GaTe (single layer): finding the biaxial strain in its plane for a given film height

The task is to find the biaxial strain in its plane at which GaTe (single layer) has a film height of 5.040 Å, within 0.005 Å. The runs use PBE in GPAW. The calculations can be done at -0.75, 0, +0.75 and +1.5 % and at no other setting.

First run: 0 %, giving 5.025 Å. This is too low. One run does not show the direction. A second run at +1.5 % gives 4.971 Å.

By a linear estimate the target lies near −0.42 %. The nearest setting available is −0.75 %. Result: 5.052 Å. No setting reaches 5.040 Å within the tolerance. The two neighbouring settings −0.75 % and 0 % give results on either side of it. Of these, −0.75 % is closer, with 5.052 Å. Drawing a straight line between the results gives roughly −0.42 %.